Here we search for the strain along [11-20] under uniaxial stress that gives HfSnPb2O6 (R3m) a mean nearest-neighbour distance of 2.114 Å, to within 0.001 Å. The calculations are done with PET-MAD-S 1.6, using UPET 0.3.1. To answer this, we work with a short list of settings: -4.5, -3, -1.5 and 0 %. No other settings can be used for the runs.

The first run, at 0 %, gives 2.121 Å. Let us use what we know from physics. The current value is too high, and stretching a crystal usually moves its atoms apart. That points us toward -1.5 %, and the calculation gives 2.117 Å. A linear estimate from the last two runs puts the target at about -2.6 %. The nearest setting we can use is -3 %, which gives 2.114 Å. This is within the tolerance, so we stop. In total the search needed three runs.